Which of 13 crystals that contain molybdenum has a Fermi velocity of 7.67 ×10⁵ m/s, within 0.20 ×10⁵ m/s? To answer this, r2SCAN calculations are run in VASP 6.6.1 on one candidate after another. Before these calculations, the structures were relaxed with a different method, PBE.

For all candidates the mean atomic mass is available in advance, as shown below.

```json
[
  {"candidate": "CrMo2", "structure": "I4/mmm", "mean atomic mass (u)": 81},
  {"candidate": "ReMo", "structure": "CsCl type", "mean atomic mass (u)": 141},
  {"candidate": "TaMoN", "structure": "R3m", "mean atomic mass (u)": 97},
  {"candidate": "RhMo", "structure": "R-3m", "mean atomic mass (u)": 99},
  {"candidate": "HfMoCN", "structure": "R3m", "mean atomic mass (u)": 75},
  {"candidate": "W3Mo", "structure": "R-3m", "mean atomic mass (u)": 162},
  {"candidate": "Ni2CuMo", "structure": "P-6m2", "mean atomic mass (u)": 69},
  {"candidate": "MoSiC2", "structure": "R3m", "mean atomic mass (u)": 37},
  {"candidate": "TaWMo2", "structure": "P2/m", "mean atomic mass (u)": 139},
  {"candidate": "RuMoN2", "structure": "P-3m1", "mean atomic mass (u)": 56},
  {"candidate": "TaMoN2", "structure": "Pmm2", "mean atomic mass (u)": 76},
  {"candidate": "WMo", "structure": "Cmmm", "mean atomic mass (u)": 140},
  {"candidate": "TiMoH", "structure": "Cm", "mean atomic mass (u)": 48}
]
```

The choice was guided by a trend seen in earlier results for crystals that contain molybdenum, namely that a higher mean atomic mass mostly comes with a higher Fermi velocity. For MoSiC2, the first candidate, the Fermi velocity is 3.18 ×10⁵ m/s. The value falls short of the target, and the search therefore moves to a higher mean atomic mass. For WMo, with a mean atomic mass of 140 u, the result is 8.06 ×10⁵ m/s. By a linear estimate from the last two runs, the target lies at a mean atomic mass of about 132 u. The calculation for the nearest remaining candidate, TaWMo2 with 139 u, gives 7.70 ×10⁵ m/s. This crystal therefore meets the target of 7.67 ×10⁵ m/s, and no further candidates need to be examined.